This search concerns MgS (rock salt). We want its phonon-limited electron mobility at 300 K across the stress to come to 103.77 cm²/(V s), within 2.00 cm²/(V s), by choosing the strain along [110] under uniaxial stress. Each setting is calculated with PBEsol in Quantum ESPRESSO. For the mobility, the bands were fitted to HSE06 in VASP, and the electron–phonon couplings come from a GGA in Quantum ESPRESSO. The runs are limited to -3, -1.5, 0, +1.5 and +3 %.

The first setting tried is −1.5 %. It yields 145.32 cm²/(V s). The result is above the target. We do not yet know the direction. A second run at 0 % gives 140.97 cm²/(V s). The last change helped, but not enough. We go on to +3 %, which gives 104.27 cm²/(V s). The value lies within the tolerance. We stop after three runs.